The biaxial strain in the (0001) plane is sought at which the in-plane stress of SiC (P6_3mc) comes to 6.7 GPa (tolerance 0.7 GPa). Method: CHGNet 0.3.0 in the chgnet package. Only the settings -2, -1, +1 and +2 % are available for runs.

The first run, at -2 %, gives -7.9 GPa. Value too low. Since more stretching needs more tensile stress, next: +1 %, giving 3.2 GPa. The last two runs, joined by a straight line, point to about +1.9 %. At +2 %, the closest available, the result is 6.4 GPa. The result is close enough to 6.7 GPa, so the search is complete after three runs.